Among 13 crystals of three elements, we look for one with a band gap of 1.07 eV within 0.06 eV, calculating candidates one at a time with LDA in GPAW with local orbitals. Structural relaxation was carried out beforehand with PBEsol. The mean atomic mass of each candidate is already known:

```
candidate     structure  mean atomic mass (u)
CaMg2P2           P-3m1                  30.1
Ge3SnO8            C2/m                  38.7
CaCd2P2           P-3m1                  65.4
YTiSn            P4/nmm                  85.2
ZnHgSe2            P3m1                 106.0
LiMgP      half-Heusler                  20.7
MgAl2Si2          P-3m1                  26.9
TiGeO4             Cmmm                  30.7
Si2GeO6              C2                  25.0
CoBiS3             P4mm                  72.8
YTiGe            P4/nmm                  69.8
MgGeSe3             R-3                  66.8
Cs2TeI6           Fm-3m                 128.3
```

Earlier results for crystals of three elements show that those with a higher mean atomic mass mostly have a smaller band gap, which guides the choice.

The first candidate, YTiSn, gives 0.00 eV. Too low. The next candidate has a lower mean atomic mass: CaCd2P2, at 65.4 u, gives 0.81 eV. The value falls short of the target, so Ge3SnO8, with a lower mean atomic mass of 38.7 u, comes next and gives 0.93 eV. A lower mean atomic mass should raise the result, so TiGeO4 (30.7 u) is calculated next, giving 1.03 eV. This is the crystal sought, and the search ends.